## The density of states near the Fermi level of WMoSi4 (C2/m) and the thickness of a film with (100) faces needed to hit the target

To see where the density of states near the Fermi level of WMoSi4 (C2/m) comes to 0.305 states/eV per atom within 0.040 states/eV per atom, I varied the thickness of a film with (100) faces and calculated each case with PBEsol in VASP. The structures themselves come from an earlier relaxation with LDA. The settings available to me are 3.9, 7.8, 11.7 and 15.6 Å, and nothing in between.

I began with 3.9 Å, which gave 1.166 states/eV per atom. The value from my first run was too high, and that run had used the last setting available in that direction. That left one side only, so I tried 7.8 Å and got 0.498 states/eV per atom. The last step went the right way but not far enough, so I went on to 11.7 Å. It gave 0.390 states/eV per atom. The direction was right but the step too small, so the next run was at 15.6 Å, which gave 0.289 states/eV per atom. That meets the target: at 15.6 Å the value is 0.289 states/eV per atom. It took four runs in all.